For GaInSb2 (R3m), the strain along [0001] under uniaxial stress was sought at which the density equals 5.371 g/cm³, within 0.005 g/cm³. The answer was obtained from SevenNet-0 calculations in SevenNet. The answer has to be looked for among -2.4, -1.2, 0, +1.2 and +2.4 %, since runs are possible at these settings only.

The search was started at +2.4 %, where 5.299 g/cm³ was obtained.

So far the value is too low. The next setting, +1.2 %, was picked on the side indicated by the fact that stretching a crystal usually lowers its density, and it gave 5.319 g/cm³.

From a straight line through the last two runs, the target is expected at about -1.9 %. The closest available setting is -2.4 %, and it gave 5.385 g/cm³.

By a linear estimate through the last two runs, about -1.6 % would be needed. At -1.2 %, the nearest setting available, 5.362 g/cm³ was obtained.

No setting was found that meets the tolerance. The target of 5.371 g/cm³ lies between the results for the neighbouring settings -2.4 % and -1.2 %, but neither is close enough. The closest is -1.2 %, with 5.362 g/cm³. A straight line between the two results reaches the target at about -1.7 %.

The runs referred to above are summarised in the following table, in the order in which they were performed.

| strain (%) | density (g/cm³) |
|---|---|
| 2.4 | 5.299 |
| 1.2 | 5.319 |
| -2.4 | 5.385 |
| -1.2 | 5.362 |